### Finding the biaxial strain in the plane normal to [001] at which TiO2 (anatase) reaches a target energy above the undeformed crystal

To determine at which biaxial strain in the plane normal to [001] the energy above the undeformed crystal of TiO2 (anatase) comes to 2.8 meV/atom (within 0.6 meV/atom), we performed a series of LDA calculations with the unnamed code. Runs can be carried out only at -2.4, -1.8, -1.2 and -0.6 %, with no intermediate settings.

The first run, at -1.8 %, gives 6.5 meV/atom. So far the value is too high. It is known that the energy rises as the crystal is deformed further, and the search therefore continues with -0.6 %, for which we obtain 0.7 meV/atom. The target thus lies between the results at -1.8 % and -0.6 %, so the next run was made at -1.2 %, between the two, giving 2.9 meV/atom. Since this is within the tolerance, the search is complete after three runs.

All runs described above are summarised below, listed in the sequence in which they were performed.

| strain (%) | energy above the undeformed crystal (meV/atom) |
|---|---|
| -1.8 | 6.5 |
| -0.6 | 0.7 |
| -1.2 | 2.9 |